The aim was a density of 13.15 g/cm³ for PtRu9 (P-6m2), with a tolerance of 0.01 g/cm³, reached by varying the pressure. All runs were done in SevenNet at the SevenNet-l3i5 level. Runs were available for 0, 1.5, 3 and 4.5 GPa, and only for these.

At 0 GPa, the starting point, the result was 12.96 g/cm³.

3 GPa was run next and gave 13.09 g/cm³. It lay on the side indicated by physics, since pressure raises the density and the value so far had been too low.

From the last two runs, a linear estimate placed the target near 4.4 GPa. Since 4.5 GPa was the closest available setting, it was used, giving 13.15 g/cm³.

With this the target of 13.15 g/cm³ was met within the tolerance, and the search stopped.